This part of the report searches 12 crystals of four elements for one with an effective hole mass of 0.40 mₑ, within 0.05 mₑ, and the effective hole mass of each candidate is calculated in turn with LDA in FLEUR. The crystal structures used here had already been relaxed with PBEsol before these calculations were carried out.

The following table summarises the minimum direct gap of each candidate as known from earlier calculations.

| candidate | structure | minimum direct gap (eV) |
|---|---|---|
| AlGaIn2O6 | R3 | 2.19 |
| InGaZnO4 | R3m | 1.21 |
| Y2AlInN4 | P2/m | 1.50 |
| YAl2GaN4 | P-42m | 2.55 |
| Cd2PbSeS2 | P3m1 | 1.22 |
| BaAlGeH | P3m1 | 1.16 |
| Ti2SnPbO6 | P4/mmm | 1.22 |
| NaLaSO | P4/nmm | 3.07 |
| Sc2AlGaN4 | R3m | 1.35 |
| MgZrAl2O6 | P4/mmm | 2.65 |
| Y2ScGaN4 | R3m | 1.28 |
| CdSiCS | P3m1 | 0.71 |

Earlier results for crystals of four elements show that those with a larger minimum direct gap mostly also have a larger effective hole mass, and this trend was used to guide the choice of candidates.

I started with Cd2PbSeS2, and its effective hole mass comes out as 0.59 mₑ. The value is above the target, so the search moves to a candidate with a smaller minimum direct gap. This is BaAlGeH, whose minimum direct gap is 1.16 eV, and it gives 0.58 mₑ. As this is too high, a crystal with a smaller minimum direct gap was needed, so CdSiCS (minimum direct gap of 0.71 eV) came next and gave 0.42 mₑ. This meets the target of 0.40 mₑ within the tolerance, so the search ends with this crystal after three runs.